We want to find the strain along [001] under uniaxial stress at which the minimum direct gap of SiGe (Pmma) reaches 0.436 eV, within 0.006 eV. We answer this with calculations using PBEsol in VASP. Only the following settings are possible for the runs: -2.4, -1.6, -0.8 and 0 %.

The first run is at 0 %. It gives 0.483 eV. The search started at one end of the range, and the result was too high. That leaves only the settings on one side. I chose −0.8 % for the next run. The result was 0.454 eV. From the last two runs, a straight line puts the target near −1.30 %. We use −1.6 %, which is nearest. This gives 0.424 eV. The search ends without a match. The target is 0.436 eV. The results for −1.6 % and −0.8 % lie on either side of it, but neither is close enough. The best is −1.6 %, which gave 0.424 eV. Linear interpolation puts the target at about −1.28 %.